At which thickness of a film with (10-10) faces does the minimum direct gap of AlAgO2 (P6_3/mmc) reach 2.388 eV, within 0.030 eV? I answer this with r2SCAN calculations in the unnamed code. The workflow only runs at a fixed set of settings, so I can choose among 5, 7.5, 10 and 12.5 Å and no other values.

The first run, at 7.5 Å, gives 2.557 eV.
Too high so far. I need a second point to see the direction, and the run at 5 Å gives 2.951 eV.
Going the other way from the last step, I run at 10 Å and obtain 2.396 eV.
That is within the tolerance, so the search stops here.